At which biaxial strain in the (001) plane does Co2Rh3Ru (C2/m) have a maximum atomic spin moment of 1.27 μB? We accept a deviation of 0.02 μB. The calculations use PBEsol in GPAW 26.7.0. Pick the setting from this list: -1.2, 0, +1.2 and +2.4 %. Other values cannot be run.

We start at 0 %. The result is 1.17 μB. This is too low. One run does not show which way to go. So we make a second run at -1.2 %. It gives 0.99 μB.

We draw a straight line through the last two results. It meets the target at about +0.7 %. We run at +1.2 %, the closest setting we have, and get 1.28 μB. This is close enough to 1.27 μB. We stop after three runs.